### Candidates for a given mean nearest-neighbour distance among crystals that contain nickel

The question addressed is which of 12 crystals that contain nickel has a mean nearest-neighbour distance of 2.5941 Å, within 0.0200 Å. The mean nearest-neighbour distance is calculated one candidate at a time with PBE in VASP.

The mean atomic mass of each candidate is already known and is listed below.

\begin{tabular}{lrr}
\hline
candidate & structure & mean atomic mass (u) \\
\hline
ZnAlNi6C2 & P4/mmm & 46.9 \\
InNiAuSn & P3m1 & 122.3 \\
CoNi2WO6 & R3 & 45.6 \\
Co21Ni2B6 & Fm-3m & 49.0 \\
FeNi4Pd2Pt & P4mm & 87.3 \\
Co3Ni5Ru2 & P-6m2 & 67.2 \\
Zr2Ni2Si3Ge & Pm & 57.1 \\
Lu2InNi2 & P4/mbm & 116.4 \\
Ni2CuSb & Heusler & 75.7 \\
Fe6Co4NiPd & I4/mmm & 61.3 \\
FeCo2Ni & I4/mmm & 58.1 \\
Nb2Ni2Si3Ge & Pm & 57.5 \\
\hline
\end{tabular}

Earlier results for crystals that contain nickel show that those with a higher mean atomic mass mostly have a larger mean nearest-neighbour distance. This trend is used to guide the choice of candidates. A first calculation was made for Fe6Co4NiPd, giving 2.4744 Å. Since the result was too low, Ni2CuSb was chosen next for its higher mean atomic mass of 75.7 u. A value of 2.5967 Å was obtained. This is the crystal that was looked for, and no further candidates are examined. In total, two runs were required.